### Screening crystals that contain tungsten for a set value of minimum direct gap

The search concerns 12 crystals that contain tungsten. The aim is to find one with a minimum direct gap of 1.080 eV ± 0.050 eV, calculating the candidates one at a time with LDA in GPAW. The structures used here are those obtained by relaxation with r2SCAN+rVV10. Listed below is the mean atomic mass, already available, for each candidate.

| candidate | structure | mean atomic mass (u) |
|---|---|---|
| WSe2 | P6_3/mmc | 113.93 |
| W4Te7Se | Pm | 142.29 |
| WMoO6 | Pm | 46.97 |
| WTe2 | P6_3/mmc | 146.35 |
| WMoO6 | Pmn2_1 | 46.97 |
| WCl6 | Im-3m | 56.65 |
| WMoTe4 | Cmm2 | 131.70 |
| WMoTe4 | P-6m2 | 131.70 |
| W2Mo2Te5Se3 | P3m1 | 119.54 |
| WMoTeSe3 | P-3m1 | 107.38 |
| W2Te3S | Cm | 130.42 |
| WS2 | P6_3/mmc | 82.65 |

Earlier results for crystals that contain tungsten show that those with a higher mean atomic mass mostly have a smaller minimum direct gap. This guides the choice.

The first candidate is W2Mo2Te5Se3. Its minimum direct gap comes out as 0.737 eV. Since the value is too low, the search moves to a lower mean atomic mass. WMoTeSe3, with 107.38 u, gives 1.071 eV. The result matches the target of 1.080 eV within the tolerance. This crystal is the one looked for.